Which of these 8 crystals of space group F-43m has a Young's modulus of 180.0 GPa, within 5.0 GPa? We calculate the Young's modulus with vdW-DF-cx in SIESTA, one candidate at a time. From earlier calculations we already know the formation energy of every candidate. These values are collected in the following table.

| candidate | formation energy (eV/atom) |
|---|---|
| Li2InAg | −0.275 |
| Li2InPt | −0.511 |
| LiHfAlPd | −0.570 |
| Li2InNi | −0.145 |
| Li2InPd | −0.443 |
| BaSrHfTiO6 | −3.661 |
| LiZrAlPd | −0.614 |
| LiTiAlPd | −0.555 |

The search is guided by a trend seen in earlier results for crystals of space group F-43m, where a higher formation energy mostly goes with a lower Young's modulus. The first candidate is Li2InPd, and its Young's modulus comes out as 59.1 GPa. To bring the result up, we pick a crystal with a lower formation energy, namely BaSrHfTiO6 at −3.661 eV/atom. The calculation gives 278.6 GPa. That is too high, so we turn to a crystal with a higher formation energy: LiZrAlPd, with −0.614 eV/atom. It gives 178.4 GPa. So this crystal fits the target within the tolerance, and we stop here.